The aim is a density of 5.69 g/cm³ for CdCu2SiTe4 (I-42m), within 0.01 g/cm³. The biaxial strain in the (100) plane required is searched for with MACE-MPA-0 in MACE 0.3.16. No settings other than -4.5, -3, -1.5 and 0 % were considered in the runs.

Starting at 0 %, a value of 5.55 g/cm³ is obtained. So far the value is too low. -3 % is tried next, since stretching a crystal usually lowers its density. It gives 5.69 g/cm³. With this, the tolerance is satisfied. In total, two runs were made.